We look for the strain along [001] under uniaxial stress that gives Sr2NbAlO6 (P4/mmm) a uniaxial stress of 2.38 GPa, to within 0.50 GPa. Each run is an HSE06 calculation in VASP 6.6.1. For this search, the available settings are -2, -1, +1 and +2 %. Values in between cannot be calculated.

The search begins at +2 %, with a result of 4.24 GPa. Here the result is too high. It is known that more stretching needs more tensile stress. Following this, we try -1 %. It yields -2.48 GPa. Draw a straight line through the last two results. It hits the target at about +1.2 %. We run the nearest setting, +1 %, and get 2.25 GPa. That is close enough to 2.38 GPa. The search stops after three runs.

The next table collects the runs described above. Their order is the order in which they were made.

| strain (%) | uniaxial stress (GPa) |
|---|---|
| 2 | 4.24 |
| -1 | -2.48 |
| 1 | 2.25 |